## Finding the biaxial strain in the (001) plane at which Al3Ga3SbAs5 (Cm) reaches a target band gap

For Al3Ga3SbAs5 (Cm), which biaxial strain in the (001) plane brings the band gap to 1.311 eV? We accept a result within 0.010 eV. Calculations are done with HSE06@PBE, using GPAW. Geometry: relaxed with r2SCAN before the calculations shown here. Only -1, 0, +1 and +2 % can be used as settings.

The search begins at 0 %, where the value is 1.267 eV. The value is too low. We do not yet know the direction, so we try +1 %. This gives 1.204 eV. The last two runs define a straight line. It meets the target at roughly -0.7 %. At -1 %, the nearest setting, we get 1.310 eV. This is within the tolerance. The search ends after three runs.